# The share of Hf replaced by Li at which HfN (rock salt) reaches a target density of states near the Fermi level

We search for the share of Hf replaced by Li that sets the density of states near the Fermi level of HfN (rock salt) to 0.182 states/eV per atom within 0.008 states/eV per atom. Each run uses HSE06 in VASP. Structural relaxation preceded these calculations and used r2SCAN. Calculations are available only at 0, 6.25, 12.5 and 25 %.

The first run, at 0 %, gives 0.256 states/eV per atom. The opening run, at an extreme setting, returns too high a value. This leaves settings on one side only. With 12.5 %, the result is 0.182 states/eV per atom. It matches 0.182 states/eV per atom within the tolerance. The search ends after two runs.